### Searching crystals of space group Cm that contain selenium for a target minimum direct gap

This record follows a search through 9 crystals of space group Cm that contain selenium for a minimum direct gap of 0.31 eV, within 0.06 eV. Each candidate is calculated in turn with r2SCAN+D3(BJ), using VASP 6.6.1. Before these calculations, all structures had been relaxed with PBE+D3(BJ).

The following table lists the known mean atomic mass of each candidate.

```
candidate     mean atomic mass (u)
Sb2As2Te3Se3                 101.3
AlGaIn4Se3S3                  74.1
GaInSeS                       73.9
GeSn2Se4S2                    76.7
GeSnSe3S                      76.7
Bi2Sb2Te3Se3                 128.1
In4Se3S                       91.0
Sb6Te6Se2S                   112.4
In4Te2SeS                    103.2
```

The choice is guided by what earlier results show for crystals of space group Cm that contain selenium: where the mean atomic mass is higher, the minimum direct gap is mostly smaller.

For the first candidate, In4Te2SeS, the minimum direct gap comes out as 0.50 eV. The value is too high, which points to a higher mean atomic mass. The next choice, Sb6Te6Se2S at 112.4 u, yields 0.39 eV. The result lies above the target, so the search moves to a higher mean atomic mass. Bi2Sb2Te3Se3, at 128.1 u, gives 0.30 eV. This crystal is the one the search was for. It took three runs to find it.